Among 10 crystals of the NiAs type, we want one whose basal-plane phonon-limited resistivity at 300 K is 5.41 μΩ cm, within 0.90 μΩ cm. The basal-plane phonon-limited resistivity at 300 K comes from r2SCAN calculations in the unnamed code, one crystal at a time. Earlier calculations provide one more number per candidate, the Drude plasma energy. See the table.

```
candidate,Drude plasma energy (eV)
PtSn,7.43
ZnCu,9.20
AlRh,6.74
ScTe,3.13
NiSn,7.14
PtSb,6.49
PdSn,7.33
WP,6.09
NbN,3.10
NiSb,6.42
```

Among crystals of the NiAs type, the basal-plane phonon-limited resistivity at 300 K is mostly lower where the Drude plasma energy is higher. This is known from earlier results. We choose candidates with it in mind.

Candidate 1 is PtSb. We get a basal-plane phonon-limited resistivity at 300 K of 17.04 μΩ cm.

The result is too high, so we go to a higher Drude plasma energy. The next candidate is PdSn (Drude plasma energy 7.33 eV). We get 10.46 μΩ cm.

A straight line through the last two results reaches the target at a Drude plasma energy of about 7.97 eV. The nearest remaining candidate is PtSn, with 7.43 eV. We get 6.16 μΩ cm.

This is the crystal we were looking for.